I wanted to find the thickness of a film with (001) faces at which Ag2SeO4 (Fddd) has an ionisation energy of 6.5 eV (tolerance 0.1 eV), so I ran SIESTA 5.4.2 with BLYP+D3(BJ) at several settings. The atomic positions and cells were taken from a prior HSE06 relaxation. Runs are possible only at 6.3, 9.4, 12.5 and 15.7 Å.

Starting at 12.5 Å, I got a value of 6.0 eV. Since the value was too low and one run says nothing about the direction, I checked 9.4 Å too and found 6.1 eV.

I was heading the right way but hadn't reached the target, so I tried 6.3 Å next. The result was 6.5 eV. That falls within the tolerance, so I did not need further runs. It took three runs in all.